The aim is the share of O replaced by N at which the lattice parameter c of Si3GeO8 (C2/m) comes to 4.3255 Å, within 0.0010 Å. The runs use PET-OMat-S in UPET. Only the settings 0, 4.17, 6.25 and 12.5 % can be computed.

Starting at 0 %, the value is 4.3045 Å. Since the first run sat at the edge of the available settings and fell short of the target, the search can move in one direction only. 6.25 % comes next and yields 4.3144 Å.

A straight line through the last two runs reaches the target at about 13.3 %. The nearest available setting, 12.5 %, gives 4.3252 Å. This is within the tolerance, so the search ends.